## Finding a crystal with a chosen ionisation energy among films that contain aluminium

I want to find, among 8 films that contain aluminium, one with an ionisation energy of 4.97 eV, within 0.03 eV. I compute the candidates one after another with r2SCAN+D4 in VASP. All structures used here had first been relaxed with r2SCAN. Earlier calculations give the following band gap for the candidates.

```
candidate,crystal structure,film,band gap (eV)
Al5As3P2(100),I-4m2,5.9 Å,0.64
Al2GaBi3(010),Imm2,20.2 Å,0.23
AlIn2SbP2(010),Imm2,8.6 Å,0.85
Al2InSb3(100),I-4m2,8.9 Å,0.98
AlGaInN3(100),P2_1,9.8 Å,1.71
AlGa2P3(100),C2,17.3 Å,1.44
Al5GaN6(10-10),P31m,14.1 Å,3.49
AlGa2As3(010),Imm2,6.0 Å,0.57
```

In earlier results for films that contain aluminium, the ones with a larger band gap have mostly shown a higher ionisation energy. This guides which candidate I try next.

1. I start with AlGa2P3(100). Its ionisation energy comes out as 5.67 eV.
2. The last value is too high. I continue with Al2GaBi3(010), whose band gap of 0.23 eV is smaller, and get 4.35 eV.
3. Drawing a straight line through the last two results gives a band gap of about 0.80 eV for the target. Of those left, AlIn2SbP2(010) is closest, at 0.85 eV. The result is 4.81 eV.
4. A straight line through the last two results puts the target at a band gap of about 1.07 eV. Among the remaining candidates, Al2InSb3(100) comes nearest (0.98 eV). It gives 4.97 eV.

The result is close enough to 4.97 eV, so this crystal is my answer.